Tuning the minimum direct gap of AlGa2N3 (P3m1) by pressure

The question here is the pressure at which the minimum direct gap of AlGa2N3 (P3m1) comes to 2.508 eV, within 0.020 eV. It is answered by calculations with PBEsol+D3 in SIESTA. The crystal structures had been relaxed beforehand with PBEsol. Calculations can be done at 0, 3, 6, 9 and 12 GPa and at no other setting.

At 0 GPa, the first run gives 2.421 eV. A value that is too low at the outermost setting leaves a single direction open. The search therefore continues with 3 GPa and obtains 2.522 eV. This is within the tolerance, and the search ends.